Out of 14 films with (010) faces that contain oxygen, we look for a crystal whose electron affinity comes to 4.445 eV, allowing 0.100 eV. Its electron affinity is computed candidate by candidate with HSE06@PBE in GPAW 26.7.0. The structures used here were not relaxed with the same method but had been relaxed beforehand with r2SCAN. Each candidate's band gap is available from earlier calculations, and the table that follows sets these values side by side.

| candidate | crystal structure | film | band gap (eV) |
|---|---|---|---|
| SnSiO4(010) | Cmmm | 12.9 Å | 3.418 |
| SiGeO4(010) | Pc | 14.2 Å | 4.946 |
| Au2O3(010) | Fdd2 | 12.8 Å | 1.281 |
| Y2Si2O7(010) | P2_1/c | 10.8 Å | 5.840 |
| LiHC2O2(010) | P-1 | 14.1 Å | 4.487 |
| LaTaO4(010) | P2/c | 11.3 Å | 5.991 |
| NaNO2(010) | Imm2 | 8.1 Å | 3.737 |
| YNbO4(010) | Imm2 | 9.9 Å | 5.199 |
| MgZn2O3(010) | Imm2 | 19.4 Å | 3.308 |
| HfSiO4(010) | Cmmm | 16.4 Å | 3.409 |
| SiO2(010) | Cc | 8.7 Å | 3.729 |
| Ag2SO4(010) | Fddd | 8.5 Å | 3.049 |
| Ca2PbO4(010) | Pbam | 4.9 Å | 3.141 |
| SrSO3(010) | P2_1/m | 5.3 Å | 5.445 |

Among films with (010) faces that contain oxygen, a larger band gap has mostly gone together with a smaller electron affinity in earlier results, and the search uses this to decide which candidate to try.

For the first candidate, LiHC2O2(010), the electron affinity is found to be 2.758 eV.

Being below the target, the result points toward a smaller band gap, so we calculate Ag2SO4(010) (3.049 eV) and find 4.512 eV.

This crystal is therefore the one the search was looking for.